## Screening crystals that contain oxygen for a given refractive index

This section searches 11 crystals that contain oxygen for a refractive index of 1.958, with a tolerance of 0.020. The refractive index of each candidate is computed in turn with the unnamed plane-wave code at the r2SCAN+D3(BJ)-ATM level.

The table below lists the band gap of each candidate, taken from earlier calculations.

| candidate | structure | band gap (eV) |
|---|---|---|
| AlCuO2 | P6_3/mmc | 2.3 |
| KBrO3 | R3m | 4.1 |
| HfO2 | P2_1/c | 4.6 |
| BaCaScTaO6 | F-43m | 3.7 |
| CsKNb2O6 | R3m | 3.2 |
| KNbO3 | P4mm | 2.0 |
| Y3AlO6 | R3 | 5.3 |
| CdGeO3 | R-3 | 2.4 |
| K2Al2Sb2O7 | P-3m1 | 3.8 |
| Al2O3 | R-3c | 7.2 |
| GeO2 | rutile | 2.6 |

Among crystals that contain oxygen, a larger band gap has mostly gone together with a lower refractive index in earlier results, and the choice was made accordingly.

GeO2 is calculated first. Its refractive index is 1.998.

The value exceeds the target. Next is BaCaScTaO6, whose band gap is larger, at 3.7 eV. The result is 2.106.

The rule of thumb fails for BaCaScTaO6, whose result is further from the target. So the band gap is not the only relevant quantity. Because the result is too high, HfO2 is calculated next, as its band gap of 4.6 eV is larger. It gives 2.132.

The value for HfO2 is further from the target than expected from its band gap, which shows that band gap is not all that counts. Since the value is too high, the next candidate should have a larger band gap. Y3AlO6 (5.3 eV) is chosen and gives 1.967.

Since the result agrees with 1.958, this crystal is the one that was looked for.